My aim was to find the biaxial strain in the (0001) plane for which the band gap of WMoSe4 (P-6m2) comes to 1.39 eV with an accuracy of 0.01 eV. I did this with HSE06@PBE in GPAW. The atomic positions and cell shapes come from a relaxation that I had done before with rev-vdW-DF2. My calculations are limited to the settings -2, -1, 0 and +1 %.

My first run, at 0 %, gave 1.32 eV. The value was below the target, but with only one run I did not know in which direction to change the setting. I therefore tried −2 % next and got 1.39 eV. Because this result is within the tolerance of the target, I did not need any further runs.